## Finding the biaxial strain in the (10-10) plane that gives NbCrSe2 (P-6m2) the wanted Fermi velocity

Task: find the biaxial strain in the (10-10) plane at which the Fermi velocity of NbCrSe2 (P-6m2) reaches 3.34 ×10⁵ m/s, within 0.02 ×10⁵ m/s. Each trial is a PBEsol calculation in GPAW 26.7.0. The settings that can be run are -2, -1, 0 and +1 %, and nothing in between.

Starting at 0 %, the result is 3.47 ×10⁵ m/s.

Next, to find out which way to move from a value that is too high, we run at −2 %: 3.65 ×10⁵ m/s.

A straight line through the last two runs reaches the target at about +1.4 %. The nearest available setting is +1 %, which gives 3.34 ×10⁵ m/s.

That is close enough to 3.34 ×10⁵ m/s to lie within the tolerance, so the search stops after three runs.